The goal is the pressure at which TaVN2 (P-6m2) has a volume per atom of 9.614 Å³, to within 0.020 Å³. Each run uses r2SCAN in GPAW. Only 0, 3, 6 and 12 GPa are open to calculation.

We start at 0 GPa and get 9.767 Å³. So far the result is too high. We know that pressure lowers the volume per atom. That points to 3 GPa, which gives 9.682 Å³. A straight line through the last two runs reaches the target near 5.4 GPa. The nearest available setting is 6 GPa, which gives 9.600 Å³. This is within the tolerance. The search ends.